Calculations with PET-OMat-S in UPET were used to find which of 14 crystals of two elements has a Young's modulus of 63.64 GPa, within 7.00 GPa. We calculated one candidate at a time. The volume per atom of each candidate is known from earlier calculations and is listed below.

```
candidate           volume per atom (Å³)
PdPt (P4/mmm)                      15.39
Fe2Co5 (C2/m)                      11.12
LaCd (CsCl type)                   30.52
CeMg (CsCl type)                   27.98
K2S (antifluorite)                 34.74
Cu5Ir3 (Cmm2)                      13.11
TaCu (R-3m)                        15.60
Si5C (P3m1)                        16.84
NiW (Pmm2)                         13.50
Lu2O3 (P-3m1)                      12.66
NbW8 (I4/mmm)                      16.37
CuIr (WC type)                     13.49
Al5Ag3 (Amm2)                      16.89
CdAg (CsCl type)                   19.52
```

Among crystals of two elements, a larger volume per atom mostly goes with a lower Young's modulus, according to earlier results. We use this to guide the search.

The first candidate was K2S, with a Young's modulus of 22.57 GPa. The last result fell short of the target. We therefore moved to a smaller volume per atom and calculated LaCd (30.52 Å³), obtaining 27.69 GPa. The value was too low. The next candidate, CdAg, has a smaller volume per atom of 19.52 Å³, and it gave 45.56 GPa. To raise the result, the next candidate needed a smaller volume per atom. Al5Ag3, with 16.89 Å³, gave 67.30 GPa. It is therefore the crystal that was looked for. The search required four runs.